The question is which of 12 point defects in crystals that contain arsenic has a change in volume per atom of -1.364 %, to within 0.100 %. To answer it, we calculate the change in volume per atom candidate by candidate, using rev-vdW-DF2 in CP2K.

Each candidate's distance to the site's neighbours is known from earlier calculations, as shown in this table:

| candidate | crystal structure | defect | mean distance to neighbours (Å) |
|---|---|---|---|
| Al3In2As5 | Imm2 | Se-doped, cell of 30 atoms | 2.681 |
| Zr2AlAsTe2 | P-4m2 | 25% Ge | 2.825 |
| CuAsS | Pnma | 12.5% P | 2.340 |
| WAsI | Pm | 25% Nb | 2.862 |
| Cu3AsSe4 | I-42m | Bi-doped, cell of 32 atoms | 2.771 |
| Al2Ga3SbAs4 | R3m | 8.33% Se | 2.602 |
| Nb4AsP3 | C2 | 25% Hf | 2.621 |
| Al4BSbAs4 | Cm | Pb-doped, cell of 30 atoms | 2.806 |
| Al2AsP | P-4m2 | Se-doped, cell of 32 atoms | 2.561 |
| In4Sb3As | P-43m | 6.25% Sn | 2.860 |
| GaAs | zinc blende | 12.5% Si | 2.404 |
| SrAl2InAs | P3m1 | P-doped, cell of 30 atoms | 2.610 |

Earlier results for point defects in crystals that contain arsenic show that those with a larger distance to the site's neighbours mostly have a larger change in volume per atom. We use this to guide our choice. The first candidate is Zr2AlAsTe2 with 25% Ge, which gives -0.141 %. Too high. So we look for a smaller distance to the site's neighbours and choose Se-doped Al3In2As5, at 2.681 Å. Its result is 1.289 %. The result for Se-doped Al3In2As5 moved away from the target, against the rule of thumb. So the distance to the site's neighbours does not decide everything here, and we carry on with the search. To bring the value down, we go to a crystal with a smaller distance to the site's neighbours: GaAs with 12.5% Si, at 2.404 Å. This gives -0.791 %. The value is above the target. We move to a smaller distance to the site's neighbours and pick CuAsS with 12.5% P, with 2.340 Å, which gives -1.358 %. This crystal matches the target of -1.364 %, so we are done after four runs.